Calculations with PBEsol+D3 in SIESTA are used to find out at which strain along [110] under uniaxial stress the minimum direct gap of SiCO4 (I4_1md) equals 4.844 eV, within 0.008 eV. The crystal structures used here had been relaxed beforehand with r2SCAN. Only the following settings are available for runs: -2.4, -1.2, 0, +1.2 and +2.4 %.

Starting at −2.4 %, we find 4.906 eV. The result at the extreme setting exceeds the target, which leaves settings on a single side. Of these, 0 % is the next to run, and it returns 4.845 eV. Since this is within the tolerance, the search is finished after two runs.